Dependence of the maximum zone-centre phonon frequency without LO shift of NiGe (Pnma) on biaxial strain in the (001) plane

At which biaxial strain in the (001) plane does NiGe (Pnma) attain a maximum zone-centre phonon frequency without LO shift of 266.3 cm⁻¹, to within 1.0 cm⁻¹? This was determined from MACE-MPA-0 calculations performed with MACE. Calculations are available only at the following settings: -3, -2, -1 and 0 %.

We began at 0 %, which yields 251.3 cm⁻¹.

A value below the target at the limiting setting restricted the search to the settings on the opposite side. Accordingly, -2 % was chosen for the second run, and it gave 266.2 cm⁻¹. With the target of 266.3 cm⁻¹ reproduced within the tolerance, the search is complete.